Finding the biaxial strain in the (100) plane that gives SnTe (Pnma) the wanted volume per atom

The goal is a volume per atom of 32.972 Å³ for SnTe (Pnma), with a tolerance of 0.080 Å³, and the setting we vary is the biaxial strain in the (100) plane. Each run is an rVV10 calculation in the unnamed code. We can only run the calculation at a fixed set of settings, namely -3, -2, -1 and 0 %.

At 0 %, the first calculation comes out at 34.108 Å³. The current value is too high. It is known that stretching a crystal usually gives it more volume. Following that, the next setting is −1 %, with a result of 33.563 Å³. A straight line through the last two results hits the target at roughly −2.1 %. The nearest setting to that is −2 %, which gives 33.013 Å³. Since this is within the tolerance of the target value, there is no need for another run.

The runs from the steps above are collected in the table below, in order.

\begin{tabular}{lr}
\hline
strain (\%) & volume per atom (Å³) \\
\hline
0 & 34.108 \\
-1 & 33.563 \\
-2 & 33.013 \\
\hline
\end{tabular}